Calculations with PET-OMat-S in UPET 0.3.1 are used to find the biaxial strain in its plane at which WS2 (single layer) has a film height of 3.090 Å. A deviation of up to 0.005 Å is accepted. Only 0, +1.2, +2.4 and +4.8 % are possible as settings for the runs.

The first setting is 0 %, and it gives 3.143 Å. The first run used a setting at one end of the range, and its result was too high. Only settings on one side of it remain. The next run uses +2.4 % and gives 3.091 Å. This is within the tolerance, and the search ends after two runs.